Search log for Nb2Mo2CN3 (P3m1): which pressure gives a change in volume per atom of -1.812 %, with a tolerance of 0.070 %? Each point is a PET-OMAD-S calculation in UPET. Available settings for the runs: 1.5, 3, 4.5 and 6 GPa, and no others.

A first run is made at 4.5 GPa and gives -1.386 %.

That is too high, and one run does not show which way to move, so a second run goes at 6 GPa. It gives -1.827 %.

Close enough to -1.812 %. Done after two runs.